## Selection of a crystal with a given minimum optical phonon frequency from crystals of space group P-6m2

Among 10 crystals of space group P-6m2, a crystal with a minimum optical phonon frequency of 134.5 cm⁻¹ (tolerance 6.0 cm⁻¹) is sought. Each candidate is calculated separately with PBE in VASP 6.6.1.

Values of bulk modulus for all candidates are available from earlier calculations and are given in the table.

| candidate | bulk modulus (GPa) |
|---|---|
| HfNbN2 | 286.2 |
| ScV2BrN2 | 148.3 |
| GaInBi2O6 | 134.1 |
| CsBa2AsBr2 | 19.5 |
| Cs3IBr2 | 9.3 |
| Zr2TaNbN4 | 281.7 |
| Na6BiP | 20.5 |
| Tl3Br2Cl | 16.6 |
| SiC | 191.8 |
| LiInO2 | 114.4 |

Selection rule, valid for crystals of space group P-6m2: a higher bulk modulus mostly indicates a higher minimum optical phonon frequency, according to earlier results. The search begins with GaInBi2O6, which gives 43.8 cm⁻¹. Since the value falls short of the target, the search moves to a higher bulk modulus. HfNbN2, at 286.2 GPa, gives 131.5 cm⁻¹. This is the crystal that was looked for. No further candidates are examined.